The aim is to find, among 14 point defects in crystals that contain phosphorus, one with a change in volume per atom of 1.666 % to within 0.300 %. Each candidate was calculated in turn with GFN1-xTB in tblite.

The table gives the distance to the site's neighbours of each candidate, taken from earlier calculations.

| candidate | crystal structure | defect | mean distance to neighbours (Å) |
|---|---|---|---|
| BP | wurtzite | Se-doped, cell of 36 atoms | 2.153 |
| Al3Ga2AsP4 | R3m | Zn-doped, cell of 30 atoms | 2.545 |
| Ga5InAs5P | P3m1 | S-doped, cell of 36 atoms | 2.481 |
| Al6SbAsP4 | Cm | S-doped, cell of 36 atoms | 2.422 |
| Al2InAsP2 | Cm | 12.5% Se | 2.593 |
| Ga5As3P2 | R3m | Se-doped, cell of 30 atoms | 2.594 |
| AlInP2 | P3m1 | 25% Pb | 2.648 |
| In4AsP3 | P-43m | N-doped, cell of 32 atoms | 2.306 |
| AlGa2AsP2 | P3m1 | Te-doped, cell of 24 atoms | 2.704 |
| Al3AsP2 | Imm2 | Pb-doped, cell of 30 atoms | 2.753 |
| GaInP2 | R3m | Si-doped, cell of 28 atoms | 2.519 |
| GaIn4As3P2 | R3m | 25% Te | 2.864 |
| Al2AsP | P3m1 | N-doped, cell of 48 atoms | 2.092 |
| B3AsP2 | Pmm2 | Ge-doped, cell of 24 atoms | 2.348 |

Going by earlier results for point defects in crystals that contain phosphorus, candidates with a larger distance to the site's neighbours should mostly have a larger change in volume per atom, so the choice is made on that basis.

The first candidate is N-doped In4AsP3, with a change in volume per atom of -2.918 %. The value is too low, so the next candidate, Pb-doped Al3AsP2, has a larger distance to the site's neighbours (2.753 Å). It yields 3.156 %. From the last two runs, a linear estimate points to a distance to the site's neighbours of about 2.643 Å. AlInP2 with 25% Pb, with 2.648 Å, is closest among the rest and yields 2.338 %. The last two results, taken on a straight line, point to a distance to the site's neighbours near 2.562 Å. Next is Zn-doped Al3Ga2AsP4, closest at 2.545 Å. It gives 0.699 %. A straight line through the last two results puts the target at a distance to the site's neighbours of about 2.606 Å. Of those left, Se-doped Ga5As3P2 comes nearest (2.594 Å), and it gives 1.602 %. This meets the target of 1.666 %, so it is the crystal in question.